**The density of GaIn3P4 (Cm) as a function of biaxial strain in the (100) plane: locating a target value**

Using PET-MAD-S 1.6 in UPET, we search for the biaxial strain in the (100) plane at which the density of GaIn3P4 (Cm) equals 4.562 g/cm³, give or take 0.007 g/cm³. Calculations are available only at -1, -0.5, 0, +0.5 and +1 %, so the answer has to be one of these settings.

We begin at 0 % and obtain 4.596 g/cm³. With the value too high, the relevant fact is that stretching a crystal usually lowers its density. Accordingly the next run uses +1 %, giving 4.526 g/cm³.

A linear estimate based on the last two results gives about +0.49 %. The closest setting available is +0.5 %, and there the result is 4.560 g/cm³. That is close enough to 4.562 g/cm³, and the search stops after three runs.